The task is to find the biaxial strain in the (001) plane that gives BaSrZr2O6 (Pmm2) a band gap of 3.255 eV. The result may differ from the target by 0.010 eV. Each run uses PBEsol in VASP. All structures had already been relaxed with r2SCAN. This is a different method from the one used for the values. The only settings that can be computed are -1.5, -0.75, 0, +0.75 and +1.5 %.

A first calculation at 0 % yields 3.192 eV. This value is too low. One run does not show which way to go. A second run is therefore made at +1.5 %. It gives 3.074 eV. A straight line through the last two runs reaches the target at about -0.80 %. The nearest available setting is -0.75 %. It gives 3.251 eV. This is within the tolerance of the target. The search stops here.